Looking for the right Debye temperature among crystals of three elements

The search is for one of 13 crystals of three elements with a Debye temperature of 572.26 K, give or take 20.00 K. Each candidate is calculated in turn with PBEsol in VASP.

Earlier calculations already give the volume per atom of each candidate, as listed below.

```
candidate     structure  volume per atom (Å³)
SiSn3O8              P2                 10.82
HfSnS4             Imma                 22.77
ThCs2F6           P-62m                 18.88
In2AsP              R3m                 26.79
MnIrSb     half-Heusler                 18.27
NaCdSb           P4/nmm                 26.83
CdGeAs2           I-42d                 25.07
TiTaC2             R-3m                 10.47
Si2P2O           Cmc2_1                 18.00
KLuTe2             R-3m                 33.26
CdSnS2           P4/mmm                 21.58
Na2HI            P4/mmm                 27.01
YGaO3          P6_3/mmc                 12.28
```

The choice is guided by a pattern seen earlier in crystals of three elements. Those whose volume per atom is larger mostly have a lower Debye temperature. First up is HfSnS4, and its Debye temperature is 260.47 K. The value lies below the target. A crystal with a smaller volume per atom should help, so TiTaC2 (10.47 Å³) is next, giving 703.71 K. A straight line through the last two results puts the target at a volume per atom of about 14.12 Å³. Of the crystals left, YGaO3 comes closest, at 12.28 Å³, and it gives 524.47 K. A linear estimate from the last two results points to a volume per atom near 11.80 Å³. Of those still untested, SiSn3O8 is closest at 10.82 Å³, and it comes out at 574.09 K. That matches the target of 572.26 K, so this crystal is the one the search was after.